The aim was to find, among 14 crystals of space group P4/mmm, one whose maximum zone-centre phonon frequency without LO shift is 104.9 cm⁻¹ to within 20.0 cm⁻¹, calculating candidates one after another with PET-OMat-S in UPET 0.3.1.

For each candidate the bulk modulus is already known from earlier calculations:

| candidate | bulk modulus (GPa) |
|---|---|
| Al5RhMo2 | 154 |
| V2GaNiN | 189 |
| In4CuAu | 53 |
| HfZnPd6 | 156 |
| YPbBi2 | 48 |
| Sn4Te2SeS | 50 |
| Re3MoO12 | 225 |
| Sr2TiNbO6 | 168 |
| Al5Cu3Pt2 | 137 |
| Ba2VAsO6 | 129 |
| Mn3Fe3Ni4 | 108 |
| Al4CuPd | 99 |
| Y2CdPdSn4 | 65 |
| Cs2GePbCl6 | 23 |

Earlier results for crystals of space group P4/mmm show that those with a higher bulk modulus mostly have a higher maximum zone-centre phonon frequency without LO shift, which guides the choice among these candidates.

We started with Al4CuPd, which gives 335.3 cm⁻¹. The result exceeds the target, so the next choice was YPbBi2, with its lower bulk modulus of 48 GPa. It gives 92.7 cm⁻¹. That is close enough to the target, 104.9 cm⁻¹, and the search ends with this crystal after two runs.